## Hunting through crystals of space group P2/m for a target formation energy

Using LDA in the unnamed plane-wave code, I searched 13 crystals of space group P2/m for a formation energy of -0.563 eV/atom, within 0.060 eV/atom, one calculation at a time.

Earlier calculations already give the mean nearest-neighbour distance of each candidate, and I have collected them in the table below.

```
candidate   mean nearest-neighbour distance (Å)
GePb3                                      2.95
TiTaRu2                                    2.60
Ni2Cu3Au3                                  2.54
PtSnSe2S2                                  2.45
Si3Ge                                      2.35
FeRuTe4                                    2.52
LiAg2                                      2.67
V2IrRuO8                                   1.89
IrRu3O8                                    1.92
CoIr2RuSi8                                 2.33
GeSn3                                      2.65
Co2PdIrSi8                                 2.30
CoPd2RuSi8                                 2.34
```

To pick the next candidate, I leaned on a pattern seen in earlier results for crystals of space group P2/m: where the mean nearest-neighbour distance is larger, the formation energy is mostly higher as well. I began with V2IrRuO8 and got -1.963 eV/atom. Falling short of the target, I turned to a crystal with a larger mean nearest-neighbour distance, TiTaRu2 at 2.60 Å. It gives -0.151 eV/atom. The linear estimate from the last two results is a mean nearest-neighbour distance of about 2.44 Å. PtSnSe2S2, with 2.45 Å, is nearest among those left and gives -0.478 eV/atom. By a straight line through the last two points, the target should lie at a mean nearest-neighbour distance near 2.41 Å. I chose Si3Ge (2.35 Å) and got 0.008 eV/atom. That step with Si3Ge took me further from the target, which shows that the mean nearest-neighbour distance is not everything. The search goes on. Since the value is too high, I chose IrRu3O8, with a mean nearest-neighbour distance of 1.92 Å, which is smaller. The result is -1.340 eV/atom. That is too low, so next comes a crystal with a larger mean nearest-neighbour distance: Co2PdIrSi8, with 2.30 Å. It gives -0.527 eV/atom. With this, the search is over: this crystal is the one I was after.